This entry determines, by PBEsol calculations in GPAW, the strain along [001] under uniaxial stress at which La2InRu6Si3 (Pmm2) attains a density of 8.56 g/cm³ within 0.01 g/cm³. Calculations can be done at -3, -1.5, 0, +1.5 and +3 % and at no other settings.

The run at -3 % comes first and gives 8.73 g/cm³.

The value so far is too high. Since stretching a crystal usually lowers its density, I move to -1.5 %, which gives 8.69 g/cm³.

On a straight line through the last two runs the target lies at about +3.4 %, so I go to +3 %, the nearest setting on offer. It gives 8.56 g/cm³.

This is within the tolerance, so I stop here.